Task: among 16 crystals of two elements, locate one whose maximum zone-centre phonon frequency without LO shift lies within 30 cm⁻¹ of 339 cm⁻¹. Each candidate gets its own r2SCAN calculation in VASP 6.6.1.

The table lists the mean nearest-neighbour distance of every candidate, taken from earlier calculations.

| candidate | mean nearest-neighbour distance (Å) |
|---|---|
| GaIr3 (Cu3Au type) | 2.72 |
| TiO2 (rutile) | 1.95 |
| TaSi (P6_3/mmc) | 2.48 |
| AlB2 (P6/mmm) | 1.94 |
| CoSn (NiAs type) | 2.58 |
| TiRu (CsCl type) | 2.66 |
| Si2Ge (Imma) | 2.37 |
| YPb3 (Cu3Au type) | 3.44 |
| SrAl4 (I4/mmm) | 2.80 |
| KBr (rock salt) | 3.30 |
| HfCo2 (cubic Laves) | 2.54 |
| HfTe (WC type) | 2.89 |
| ZrPt (CsCl type) | 2.90 |
| TaB2 (P6/mmm) | 2.00 |
| In2Ni (antifluorite) | 2.67 |
| TiAu2 (I4/mmm) | 2.81 |

Earlier results for crystals of two elements show that those with a larger mean nearest-neighbour distance mostly have a lower maximum zone-centre phonon frequency without LO shift. This guides the choice of candidates.

We begin the search at TaB2, which yields 812 cm⁻¹. Since the value is too high, we try GaIr3, which has a larger mean nearest-neighbour distance (2.72 Å). Result: 192 cm⁻¹. A straight line through the last two results puts the target at a mean nearest-neighbour distance of about 2.55 Å. Of the candidates left, HfCo2 comes nearest (2.54 Å) and gives 324 cm⁻¹. This is the crystal we want, and the search ends.